For a set of 12 crystals that contain nitrogen, the task is to find one with a Young's modulus of 316.23 GPa, within 9.00 GPa. Candidates are calculated one by one with MACE-MPA-0 in MACE.

Earlier calculations provide the volume per atom of each candidate, as listed below.

| candidate | volume per atom (Å³) |
|---|---|
| InB5N6 (Cm) | 8.176 |
| ZrMoN2 (R-3m) | 11.308 |
| Ti2Nb2VN5 (R3m) | 9.897 |
| Zn4Si2GeSnN8 (P1) | 11.743 |
| TaCrWN3 (P3m1) | 9.889 |
| Al2GaSbAs2N2 (P3m1) | 18.671 |
| YScGaN3 (P3m1) | 11.895 |
| Zn4SiGe2SnN8 (P1) | 12.036 |
| Zr3NbWMoN6 (Cm) | 11.556 |
| Li2HfN2 (P-3m1) | 9.993 |
| ZrNbCrN3 (P3m1) | 10.467 |
| AlIn2P2N (Pm) | 19.987 |

Earlier results for crystals that contain nitrogen show that those with a larger volume per atom mostly have a lower Young's modulus. This was used to guide the choice of the next candidate.

Starting with Zn4Si2GeSnN8, the calculated Young's modulus is 226.20 GPa.

This is too low, so a crystal with a smaller volume per atom is next: TaCrWN3, whose volume per atom is 9.889 Å³. It gives 317.90 GPa.

The result matches the target of 316.23 GPa within the tolerance, so this crystal is the one sought.